## Finding the pressure at which VPbSO2 (P4/mmm) reaches a target lattice parameter a

Here the task is to tune the pressure until the lattice parameter a of VPbSO2 (P4/mmm) is 3.886 Å, within 0.003 Å. The runs are done with PBE in VASP 6.6.1. The settings you can choose from are 0, 3, 6 and 9 GPa, and nothing in between can be run.

The calculation at 9 GPa comes out at 3.847 Å. At this point the result is too low, and pressure usually shortens the lattice parameters. The search therefore continues with 3 GPa, which yields 3.886 Å. This is within the tolerance, so the search ends here.